Task: among 9 crystals of space group P6_3/mmc, find one whose density is 8.822 g/cm³, within 0.100 g/cm³. The density comes from optB88-vdW calculations in SIESTA 5.4.2, done one at a time. The known mean atomic masses of the candidates are listed below.

| candidate | mean atomic mass (u) |
|---|---|
| WSe2 | 113.93 |
| WO2 | 71.95 |
| WTe2 | 146.35 |
| InAu2 | 169.59 |
| KS | 35.58 |
| TiCd2 | 90.90 |
| HfCd2 | 134.44 |
| ZrCd2 | 105.35 |
| CuAg3 | 96.79 |

In crystals of space group P6_3/mmc, as earlier results show, the density mostly rises with the mean atomic mass: a higher mean atomic mass goes with a higher density. This guides the search. WTe2 is calculated first. The result is 9.177 g/cm³. The value lies above the target, so the next candidate needs a lower mean atomic mass. HfCd2, with 134.44 u, gives 10.843 g/cm³. The value for HfCd2 moved the wrong way. The rule of thumb based on the mean atomic mass is only a guide, and the search continues. Since the value is too high, ZrCd2 is chosen next for its lower mean atomic mass, 105.35 u. It gives 8.329 g/cm³. A linear estimate through the last two points gives a mean atomic mass of about 111.05 u. The nearest candidate still untried is WSe2, at 113.93 u, and it gives 8.878 g/cm³. This crystal meets the target, which ends the search after four runs.